This page tracks a search through 12 crystals of four elements for an effective hole mass of 0.348 mₑ within 0.050 mₑ, with each candidate calculated separately in SIESTA at the PBE level. These calculations start from structures that had already been relaxed with PBEsol. Earlier calculations already give the band gap of each candidate, as listed in the table below.

\begin{tabular}{lr}
\hline
candidate & band gap (eV) \\
\hline
La2ScGaO6 (P4/mmm) & 2.923 \\
TaPb2BiO6 (Amm2) & 1.563 \\
YScGa2N4 (R-3m) & 0.660 \\
Ga3In3SbP5 (P31m) & 0.914 \\
KSc2AgS4 (P2/m) & 1.322 \\
Al4GaBN6 (P3m1) & 3.679 \\
ScAl2InO6 (P-3m1) & 2.976 \\
Zn3AlGaO6 (R3m) & 1.513 \\
Sc2ZrPbO6 (R32) & 2.341 \\
ZrHf3Pt4Ge4 (P-43m) & 1.186 \\
SiGeSn2O8 (Immm) & 1.256 \\
ZrTiPb2O6 (P2\_1/c) & 1.357 \\
\hline
\end{tabular}

For crystals of four elements, earlier results suggest that the band gap and the effective hole mass mostly rise together, so those with a larger band gap tend to have a larger effective hole mass. This guides the choice.

The search begins with Ga3In3SbP5, at 0.173 mₑ.

Below target. A candidate with a larger band gap is taken: ZrHf3Pt4Ge4, band gap = 1.186 eV, giving 0.346 mₑ.

This crystal therefore fulfils the search, which ends after two runs.